Task: find the pressure at which the lattice parameter c of TiTaRu2 (P4/mmm) reaches 6.220 Å, within 0.003 Å. Calculations with PBEsol in Quantum ESPRESSO. Runs are available only at 0, 2, 4 and 8 GPa.

First run at 0 GPa gives 6.249 Å. The result is too high, and pressure usually shortens the lattice parameters. That points to 2 GPa, which was run next and gives 6.234 Å. Estimate by straight line: 3.9 GPa. Next run at 4 GPa: 6.221 Å. The result is close enough to 6.220 Å. Search ends.